At which pressure does the minimum direct gap of InAgO2 (R-3m) reach 1.437 eV, within 0.010 eV? We answer this with revPBE calculations in GPAW. Structures come from an earlier relaxation with PBEsol. Only the settings 0, 4, 8 and 16 GPa are available for runs.

We start at 0 GPa and obtain 1.169 eV.

Since the first run already sat at the end of the range and fell short of the target, only settings on one side are left. Next is 8 GPa: 1.327 eV.

A straight line through the last two runs reaches the target at about 13.6 GPa. The nearest available setting is 16 GPa, which gives 1.442 eV.

This is within the tolerance, so the search ends.

The table below lists all runs described above, in the order in which they were made.

```
pressure (GPa),minimum direct gap (eV)
0,1.169
8,1.327
16,1.442
```